**Films with (11-20) faces screened for a target surface energy**

Among 12 films with (11-20) faces, one is sought with a surface energy of 3.05 J/m², within 0.10 J/m². Since each surface energy must be calculated with PET-OMAD-S in UPET, the candidates are taken one by one.

The table below lists the mean nearest-neighbour distance of every candidate, taken from earlier calculations.

```json
[
  {"candidate": "Nb3VC2(11-20)", "crystal structure": "P3m1", "film": "9.3 Å", "mean nearest-neighbour distance (Å)": 2.0728},
  {"candidate": "Y2SeO2(11-20)", "crystal structure": "P-3m1", "film": "7.7 Å", "mean nearest-neighbour distance (Å)": 2.3022},
  {"candidate": "SrIn2As2(11-20)", "crystal structure": "P6_3/mmc", "film": "6.5 Å", "mean nearest-neighbour distance (Å)": 2.6871},
  {"candidate": "Al2Ga2InAs5(11-20)", "crystal structure": "R3m", "film": "8.1 Å", "mean nearest-neighbour distance (Å)": 2.4591},
  {"candidate": "In2CS(11-20)", "crystal structure": "R3m", "film": "7.6 Å", "mean nearest-neighbour distance (Å)": 2.2359},
  {"candidate": "Ti2CN(11-20)", "crystal structure": "R-3m", "film": "4.5 Å", "mean nearest-neighbour distance (Å)": 2.0600},
  {"candidate": "Hg2SeS(11-20)", "crystal structure": "P3m1", "film": "8.5 Å", "mean nearest-neighbour distance (Å)": 2.5090},
  {"candidate": "SiGe4C3(11-20)", "crystal structure": "P3m1", "film": "5.0 Å", "mean nearest-neighbour distance (Å)": 1.8871},
  {"candidate": "Mg2Cd3Te5(11-20)", "crystal structure": "R3m", "film": "9.2 Å", "mean nearest-neighbour distance (Å)": 2.7557},
  {"candidate": "Zr2Hf2CN3(11-20)", "crystal structure": "R3m", "film": "6.4 Å", "mean nearest-neighbour distance (Å)": 2.1232},
  {"candidate": "Ti3AlN4(11-20)", "crystal structure": "P3m1", "film": "4.8 Å", "mean nearest-neighbour distance (Å)": 1.8785},
  {"candidate": "MgZnS2(11-20)", "crystal structure": "R3m", "film": "5.8 Å", "mean nearest-neighbour distance (Å)": 2.3030}
]
```

Earlier results for films with (11-20) faces show that those with a larger mean nearest-neighbour distance mostly have a lower surface energy. This guides the choice of the next candidate. For SrIn2As2(11-20), taken first, the result is 0.71 J/m². Since the value lies below the target, Zr2Hf2CN3(11-20) follows, with its smaller mean nearest-neighbour distance of 2.1232 Å. It yields 3.02 J/m². The result falls within the tolerance, and the search among the crystals stops here after two runs.